Co3Ni (P2/m): choosing the strain along [001] under uniaxial stress to reach a given volume per atom

This section determines the strain along [001] under uniaxial stress at which Co3Ni (P2/m) has a volume per atom of 10.924 Å³, to within 0.005 Å³, using MACE-MPA-0 calculations in MACE 0.3.16. Only a fixed set of settings could be run, namely 0, +0.5, +1 and +1.5 %.

At 0 %, the first calculation yielded 10.884 Å³.

It is known that stretching a crystal usually gives it more volume. Because the current value was too low, this pointed to +0.5 % as the next setting, and the run there gave 10.922 Å³. With this value inside the tolerance, I ended the search, having made two runs.